The pressure at which the lattice parameter a of Ba2LaTaO6 (C2/m) attains 10.47 Å, within 0.01 Å, was located by means of r2SCAN calculations in the unnamed plane-wave code. Runs are available at 0, 2.5, 5 and 10 GPa and at no other settings.

The search started at 0 GPa, where the value obtained was 10.53 Å.

The next setting, 2.5 GPa, was selected on physical grounds: the value so far was too high, and pressure usually shortens the lattice parameters. This run gave 10.47 Å. With this value inside the tolerance, the search was concluded.